Goal: the pressure at which the mean nearest-neighbour distance of TaNbO5 (Pm) reaches 1.9003 Å, within 0.0010 Å. Calculations with r2SCAN in VASP 6.6.1 answer this. Only the settings 0, 2.5, 5 and 10 GPa are available for runs.

Starting at 0 GPa gives 1.9245 Å. It is known that pressure usually brings the atoms closer together. With the value too high, the next setting is 5 GPa, and it gives 1.9086 Å.

A straight line through the last two results meets the target at about 7.6 GPa, so we run at the nearest available setting, 10 GPa, and get 1.9001 Å. This is close enough to the target, and the search ends after three runs.

The table lists every run above in the order it was made.

| pressure (GPa) | mean nearest-neighbour distance (Å) |
|---|---|
| 0 | 1.9245 |
| 5 | 1.9086 |
| 10 | 1.9001 |